Which of 9 films that contain germanium has an electron affinity of 4.328 eV, within 0.050 eV? The electron affinity is calculated for one candidate at a time, with r2SCAN in the unnamed code. Relaxation of the crystal structures had been carried out with PBE in advance. The following table lists the candidates together with their band gap, taken from earlier calculations.

```
candidate,crystal structure,film,band gap (eV)
Sc2GeTe3Se(100),Imm2,5.8 Å,1.0
K2Au2GeSe4(010),Fddd,10.5 Å,1.7
Si2Ge5C3(11-20),R3m,6.9 Å,0.3
Ge2BiSbTe5(010),Cm,6.2 Å,0.9
Si2GeSn(11-20),P3m1,"6.1 Å, H-capped",2.1
Ag4GeCS6(010),Cm,11.8 Å,0.9
GePb3C2(11-20),P3m1,4.0 Å,0.6
Si2GeC(100),Pmn2_1,8.4 Å,0.5
SiGe(010),Amm2,"13.9 Å, H-capped",1.1
```

The choice was guided by earlier results for films that contain germanium, in which the electron affinity is mostly smaller where the band gap is larger.

The first candidate is SiGe(010), and its electron affinity comes out as 3.477 eV. Since the value is too low, a candidate with a smaller band gap is chosen. Si2GeC(100) (0.5 eV) gives 4.603 eV. A straight line through the last two results puts the target at a band gap of about 0.6 eV. Of the remaining candidates, GePb3C2(11-20) comes closest (0.6 eV), and it gives 4.185 eV. The search was stopped after three runs. A band gap between 0.5 eV and 0.6 eV is expected for the wanted crystal, as inferred from the results collected and from the rule followed in the search. None of the candidates left untried lies in that interval. Of the crystals computed, GePb3C2(11-20) came closest, with 4.185 eV.